Matching a wanted band gap among crystals that contain nitrogen

The question is which of 9 crystals that contain nitrogen reaches a band gap of 5.70 eV, within 0.20 eV. We answer it by calculating one candidate after the other with GLLB-SC in GPAW 26.7.0. The crystal structures used here had been relaxed beforehand with PBEsol. For every candidate the mean atomic mass is known beforehand, and we list it below.

```json
[
  {"candidate": "SrSiN2", "structure": "Cmce", "mean atomic mass (u)": 36},
  {"candidate": "AlGaB2N4", "structure": "P3m1", "mean atomic mass (u)": 22},
  {"candidate": "ScN", "structure": "zinc blende", "mean atomic mass (u)": 29},
  {"candidate": "GaIn3N4", "structure": "C2/m", "mean atomic mass (u)": 59},
  {"candidate": "ZrSi4GeN8", "structure": "Pm", "mean atomic mass (u)": 28},
  {"candidate": "AlNO4", "structure": "P2_1", "mean atomic mass (u)": 17},
  {"candidate": "SiGe3Sn2N8", "structure": "Cm", "mean atomic mass (u)": 43},
  {"candidate": "MgSiN2", "structure": "I-42d", "mean atomic mass (u)": 20},
  {"candidate": "Si5GeN8", "structure": "F-43m", "mean atomic mass (u)": 23}
]
```

Among crystals that contain nitrogen, a higher mean atomic mass has mostly gone together with a smaller band gap in earlier results, and this guides our choice. Starting with MgSiN2, we obtain 6.51 eV. Too high, then, and so the next candidate should have a higher mean atomic mass. We take Si5GeN8 (23 u) and find 5.74 eV. This value is within the tolerance, so this crystal is the one we wanted.